Among 12 crystals that contain magnesium, the one with an elastic constant C11 of 338.44 GPa, within 5.00 GPa, is sought. The elastic constant C11 is calculated for one candidate at a time with PBEsol+D3(BJ) in SIESTA.

The volume per atom of each candidate, known from earlier calculations, is listed in the following table.

| candidate | structure | volume per atom (Å³) |
|---|---|---|
| MgZnSe2 | P3m1 | 24.16 |
| MgSnN2 | P3m1 | 14.09 |
| MgCdS2 | P-4m2 | 23.37 |
| Mg4CdTeS4 | R3m | 24.45 |
| MgO | rock salt | 9.27 |
| MgSe | rock salt | 19.89 |
| MgCdSe2 | P-4m2 | 26.91 |
| MgCd4Se5 | I-4m2 | 27.50 |
| MgCd3Se2S2 | R3m | 25.43 |
| MgCdTe2 | P-4m2 | 33.14 |
| Mg4CdSe3S2 | I-4m2 | 24.89 |
| MgS | rock salt | 17.01 |

In earlier results for crystals that contain magnesium, the volume per atom and the elastic constant C11 mostly change in opposite directions. This relation, limited to crystals that contain magnesium, served as a guide in the search.

1. Starting with MgSnN2, a value of 208.63 GPa is obtained.
2. Since the value is too low, the search moves to a smaller volume per atom. For MgO, with 9.27 Å³, 335.69 GPa is obtained.

This is within the tolerance of the target, 338.44 GPa, and this crystal is therefore identified as the one sought. The search ended after two runs.